The aim is to find, among 13 crystals that contain palladium, one with a maximum atomic spin moment of 1.8 μB to within 0.1 μB. Each candidate was calculated in turn with PBEsol in VASP 6.6.1. The crystal structures had been relaxed beforehand with PBE.

The density of states near the Fermi level of each candidate is already known from earlier calculations:

| candidate | structure | DOS within 0.2 eV of the Fermi level (states/eV per atom) |
|---|---|---|
| MnPdGe | P-62m | 0.321 |
| CoPdPtRu | Pmmm | 1.527 |
| Fe4Co3Pd | Cmmm | 1.021 |
| Ni2PdPt | Pmmm | 1.556 |
| Fe3Co2Pd | P4/mmm | 0.710 |
| CoAgPdPt | Pmmm | 1.403 |
| Mn2Ag3Pd3 | I4mm | 0.343 |
| FeNiPdPt | Pmmm | 0.891 |
| MnCoPdPt | Pmmm | 1.198 |
| FeCo3Ni3Pd | P4mm | 1.183 |
| NiPd | R-3m | 1.680 |
| Fe3CoNiPd | Amm2 | 0.890 |
| Co3Pd | C2/m | 1.062 |

Earlier results for crystals that contain palladium suggest that the maximum atomic spin moment is mostly smaller where the density of states near the Fermi level is higher, and the search uses this as a guide.

Starting with NiPd, we obtain 0.8 μB.

Too low. A lower density of states near the Fermi level should help, so MnCoPdPt (1.198 states/eV per atom) comes next, giving 3.5 μB.

From the last two runs, a linear estimate points to a density of states near the Fermi level of about 1.501 states/eV per atom. CoPdPtRu, with 1.527 states/eV per atom, is closest among the rest and yields 1.8 μB.

This crystal matches the target of 1.8 μB, and the search stops.